For SnPb4Se5 (I4/mmm), we look for the biaxial strain in the (001) plane at which the strain normal to the plane equals -0.26 % within a tolerance of 0.06 %. The answer is found by running LAK calculations in VASP 6.6.1 at several settings. Runs can be carried out at -2, -1, +1 and +2 % and at no other settings.

At +2 %, the starting point, the calculation yields -0.56 %. The value so far was too low, and since a crystal that is stretched in a plane usually gets thinner across it, the search moved to -1 %, which gave 0.29 %.

From a straight line through the previous two points, the target should lie at about +0.9 %. The run at +1 %, the closest setting available, returns -0.28 %. With this the search was complete, since the result is within the tolerance.

All of the runs discussed so far are collected in the following table, in the order in which they were made.

```
strain (%)	normal strain (%)
2	-0.56
-1	0.29
1	-0.28
```